## Search among point defects in crystals that contain sulfur for a chosen change in volume per atom

We searched 12 point defects in crystals that contain sulfur for one with a change in volume per atom of 3.2 %, to within 0.2 %. Candidates were calculated one after the other with SevenNet-0+D3(BJ) in SevenNet. The table below gives the distance to the site's neighbours for each candidate, as obtained in earlier calculations.

| candidate | crystal structure | defect | mean distance to neighbours (Å) |
|---|---|---|---|
| Mg2Zn4Te3S3 | P3m1 | Sb-doped, cell of 36 atoms | 2.6793 |
| ZrHfS4 | C2/m | 16.7% Bi | 2.7314 |
| SnS2 | CdI2 type | N-doped, cell of 27 atoms | 2.1281 |
| ZnCd2Se2S | Cm | 16.7% Cu | 2.3990 |
| WMoTeS3 | P3m1 | Bi-doped, cell of 36 atoms | 2.8992 |
| GaS | P6_3/mmc | P-doped, cell of 32 atoms | 2.3511 |
| Na4SeSO8 | F222 | N-doped, cell of 28 atoms | 1.7306 |
| W4Se5S3 | P3m1 | 6.67% Cl | 2.5410 |
| Ga4In4Se7S | Pm | 12.5% Pb | 2.7613 |
| HfS2 | CdI2 type | Bi-doped, cell of 27 atoms | 3.0005 |
| Mo2Se3S | P3m1 | P-doped, cell of 24 atoms | 2.4236 |
| TiSnSe2S2 | P3m1 | Cl-doped, cell of 24 atoms | 2.7250 |

Among point defects in crystals that contain sulfur, a larger distance to the site's neighbours mostly goes with a larger change in volume per atom, according to earlier results. This guides which candidate to try next.

1. The search begins with N-doped SnS2. Its change in volume per atom is -2.5 %.
2. This is below the target, so we turned to Bi-doped WMoTeS3, whose distance to the site's neighbours of 2.8992 Å is larger. Its result is 3.2 %.

With this result, the crystal is identified after two runs.